Calculations with PBE, carried out in VASP 6.6.1, are used to find the share of Ga replaced by Al at which Ga3In3As4P2 (C222) has a lattice parameter c of 5.9224 Å, to within 0.0020 Å. At settings other than 0, 33.3, 66.7 and 100 %, no runs could be done.

A first run is made at 66.7 %. It gives 5.8971 Å.

Being too low, the result calls for a change of setting whose direction is not yet known. The run at 33.3 % gives 5.9077 Å.

The last step went in the right direction but not far enough. The next run is at 0 %, further along, and gives 5.9232 Å.

The deviation from the target is now within the tolerance, and the search is concluded.

The runs are summarized below in the order in which they were performed.

```
share replaced (%)   c (Å)
66.7                5.8971
33.3                5.9077
0                   5.9232
```